Adjusting share of Ti replaced by Ge to reach a target volume per atom in TiO2 (P3_221)

At which share of Ti replaced by Ge does the volume per atom of TiO2 (P3_221) reach 13.5 Å³, within 0.3 Å³? We answer this with calculations using PBEsol in GPAW. Only the following settings can be used in a run: 0, 33.3, 66.7 and 100 %.

We start at 0 %. The result is 19.7 Å³. The result of the first run, made at the edge of the range of settings, was above the target. This leaves settings on one side only. Of these, 66.7 % is run next, with the result 15.2 Å³. The linear estimate from the last two runs is about 92 %. At 100 %, the nearest available setting, the result is 13.6 Å³. No further runs are needed, because this value is within the tolerance. In total, the search took three runs.